We ask what strain along [0001] under uniaxial stress brings the uniaxial stress of CoSn (P6/mmm) to -9.04 GPa, allowing a deviation of 0.80 GPa. The answer is sought through calculations with LDA in SIESTA. At our disposal are runs at the settings -3, -1.5, +1.5 and +3 % and at no others, and it is within this set that the answer has to be found.

The search opens with a run at -1.5 %, which gives -4.29 GPa. It is known that more stretching needs more tensile stress. With the current value too high, this fixes the side on which the search must continue, and the run with -3 % returned -8.80 GPa. The result falls within the tolerance of the target, and the search is complete after two runs.